**Target formation energy within crystals that contain lithium**

Looking for a formation energy of -2.96 eV/atom within 0.10 eV/atom among 10 crystals that contain lithium, calculating one candidate at a time with MACE-MPA-0 in MACE. From earlier calculations we already know the volume per atom for every candidate. Here they are:

| candidate | volume per atom (Å³) |
|---|---|
| Li2CoSnS4 (I-42m) | 21.07 |
| Li2AgBi (Cmcm) | 21.71 |
| LiZr2InNi (Cmmm) | 18.66 |
| LiSc2Pt (Heusler) | 18.15 |
| Li2HCl (R-3m) | 13.32 |
| LiPb2BiO6 (R3) | 14.44 |
| Li2TaNbO6 (Pmm2) | 13.00 |
| LiAu7O4 (C2/m) | 17.34 |
| BaCaLi2H6 (Fm-3m) | 11.47 |
| LiAl10CuO16 (P2/m) | 9.34 |

Earlier work on crystals that contain lithium suggests a rule of thumb: where the volume per atom is larger, the formation energy is mostly higher too. We follow it here. Starting with Li2TaNbO6: -2.70 eV/atom. The last result is above the target, so the search moves to a smaller volume per atom. BaCaLi2H6, with 11.47 Å³, gives -0.54 eV/atom. That went the wrong way for BaCaLi2H6. Volume per atom clearly isn't the whole story, but the search goes on. Since the value exceeds the target, the next candidate is LiAl10CuO16, whose volume per atom is smaller at 9.34 Å³. Its result is -2.92 eV/atom. So this crystal is the one the search was after. Done after three runs.